### Picking a crystal by its Debye temperature from crystals that contain barium

Among 12 crystals that contain barium, which one has a Debye temperature of 233 K, within 10 K? I find out with MACE-MPA-0 calculations in MACE, one crystal at a time. Before starting, I list the volume per atom of the candidates, which earlier calculations have already provided.

```
candidate	structure	volume per atom (Å³)
BaSr2CaSb2O	I4mm	31.38
BaSrTa2O6	P4/mmm	13.75
BaSrGe2O6	P4/mmm	12.01
Ba3Ru2O7	I4/mmm	14.90
Ba3Au2O6	I4/mmm	17.57
Ba2TiSnO6	P4/mmm	13.83
Ba4TiSn3O12	Im-3m	14.23
Ba3GeS4	Pm-3m	30.93
Ba10Al10InPb	Pmm2	32.85
Ba2TiSnO6	Fm-3m	13.77
Ba3Hf2SnO9	P-3m1	14.76
BaSnO3	cubic perovskite	14.65
```

Among crystals that contain barium, earlier results show that a larger volume per atom mostly comes with a lower Debye temperature. So I use the volume per atom to decide which candidate to try.

1. I begin the search with Ba10Al10InPb and obtain 203 K.
2. Too low. The next candidate should have a smaller volume per atom, so I pick BaSr2CaSb2O (31.38 Å³), which gives 228 K.

So this crystal is the one I wanted, and I stop here.